The aim is a minimum direct gap of 4.524 eV for BN (P-6m2), within 0.020 eV. The biaxial strain in the (0001) plane required is searched for with rev-vdW-DF2 in VASP. No settings other than -4.5, -3, -1.5 and 0 % were considered in the runs.

The search is started at -3 %, which gives 4.653 eV. The value is too high. Since one run does not show which way to go, a second run is made at -4.5 %, giving 4.776 eV. A straight line through the last two runs reaches the target at about -1.4 %. The nearest available setting, -1.5 %, gives 4.531 eV. This result lies within the tolerance, so no further runs are made.